# Screening crystals of space group Pm for a specified bulk modulus

A crystal with a bulk modulus of 63 GPa, within 6 GPa, was sought among 12 crystals of space group Pm. The bulk modulus was calculated for one candidate after another with PET-MAD-S 1.6 in UPET.

Earlier calculations have already provided the volume per atom of every candidate. These values are listed here:

| candidate | volume per atom (Å³) |
|---|---|
| Ta2W2Si5Ge3 | 14.5 |
| In4SbAs2P | 29.2 |
| Si3GeSn2N8 | 12.5 |
| ZrNb3Si4 | 15.8 |
| ZrHfCN | 12.4 |
| Sb4Te4SeS | 32.3 |
| In8Sb3As5 | 30.8 |
| AlGa2InBiSbAs2 | 27.9 |
| Pd6Pt2Si7Ge | 15.0 |
| TaW2Mo3 | 16.2 |
| InCuAgSn | 20.2 |
| Al5InSb2As4 | 25.9 |

Among crystals of space group Pm, earlier results indicate that the bulk modulus is mostly lower where the volume per atom is larger. This served as a guide in the search.

The search was started with TaW2Mo3, which gave 195 GPa.

To bring the result down, In8Sb3As5 was taken next, as its volume per atom of 30.8 Å³ is larger. It gave 50 GPa.

By a linear estimate through the last two results, the target lies at a volume per atom of about 29.5 Å³. Among the remaining candidates, In4SbAs2P is closest, at 29.2 Å³, and gave 54 GPa.

A linear estimate from the last two results places the target at a volume per atom of about 25.6 Å³. The nearest remaining candidate is Al5InSb2As4, at 25.9 Å³, which gave 59 GPa.

This agrees with the target of 63 GPa within the tolerance, and the search was concluded with this crystal. In total, four runs were made.